Target: electron affinity of 5.020 eV (tolerance 0.100 eV). Candidates: 13 films with (010) faces. Method: LDA, SIESTA 5.4.2, one candidate per run. All structures had been relaxed beforehand using PBEsol. For each candidate, the band gap from earlier calculations is listed below.

| candidate | crystal structure | film | band gap (eV) |
|---|---|---|---|
| SiGeN2O(010) | Cc | 11.3 Å | 2.4 |
| SiGeP2(010) | Cm | 6.9 Å | 0.3 |
| CaF2(010) | Pnma | 7.1 Å | 7.0 |
| NbVO5(010) | Cm | 7.4 Å | 1.8 |
| Si2GeN4(010) | P2_1/m | 5.9 Å | 1.6 |
| HfTiO4(010) | Pc | 9.9 Å | 3.0 |
| Cu2SnS3(010) | Cc | 17.1 Å | 0.1 |
| Ca2Si2As3Br3(010) | Cm | 8.2 Å | 1.1 |
| HfSnO4(010) | Cmmm | 10.2 Å | 1.1 |
| Mg4ZnO5(010) | Immm | 6.3 Å | 2.9 |
| AuBiO3(010) | Ama2 | 13.2 Å | 0.7 |
| AgBi2S3Cl(010) | P2_1/m | 9.9 Å | 1.1 |
| Hg4TeSeS2(010) | Cm | 10.8 Å | 0.7 |

The choice of the next candidate follows a trend seen in earlier results for films with (010) faces: a larger band gap mostly comes with a smaller electron affinity.

Mg4ZnO5(010) is calculated first. Result: 2.164 eV.

The result falls short of the target. The next choice, Cu2SnS3(010), has a smaller band gap of 0.1 eV and gives 4.964 eV.

The result matches 5.020 eV, so this crystal is the one sought. The search ends after two runs.